I want to find which of the 10 crystals of space group Cm reaches an effective electron mass of 0.39 mₑ, within 0.02 mₑ. To answer this I calculate one candidate at a time with optB88-vdW in VASP. The crystal structures were relaxed beforehand with r2SCAN. The table below lists the band gap of each candidate from earlier calculations.

\begin{tabular}{lr}
\hline
candidate & band gap (eV) \\
\hline
Al2PN & 0.671 \\
NbAl2SbO8 & 3.063 \\
Cd6SeS5 & 0.849 \\
ScInO3 & 2.487 \\
MgZnCd2S4 & 1.582 \\
Sc2SiGeO7 & 4.445 \\
Sc2AlGaS6 & 0.689 \\
ScAl2InO6 & 2.760 \\
Ga2SiGeO7 & 2.927 \\
La2SiGeO7 & 4.318 \\
\hline
\end{tabular}

For crystals of space group Cm, earlier results link a larger band gap to a larger effective electron mass in most cases. That guided which candidate I took.

1. First run: La2SiGeO7, giving 0.55 mₑ.
2. The value lies above the target, which points to a smaller band gap. The next candidate is NbAl2SbO8, with 3.063 eV, and it yields 0.62 mₑ.
3. With NbAl2SbO8 the result moved away from the target. So band gap alone does not settle it, and I continue. Since the result is above the target, I picked a crystal with a smaller band gap: ScAl2InO6, at 2.760 eV. It gives 0.39 mₑ.

That matches the target of 0.39 mₑ, and the search ends after three runs.